The target is a maximum zone-centre phonon frequency without LO shift of 819.0 cm⁻¹ for BP (zinc blende), within 2.0 cm⁻¹. To find the pressure that gives it, runs with PBEsol in VASP were made. Calculations can only be run at 0, 2, 4, 6 and 8 GPa.

At 0 GPa, the first run gives 809.8 cm⁻¹.

A value that is too low, from a first run at an extreme setting, leaves settings on one side only. Next in line was 2 GPa, which gave 819.2 cm⁻¹. With this, the search is complete after two runs.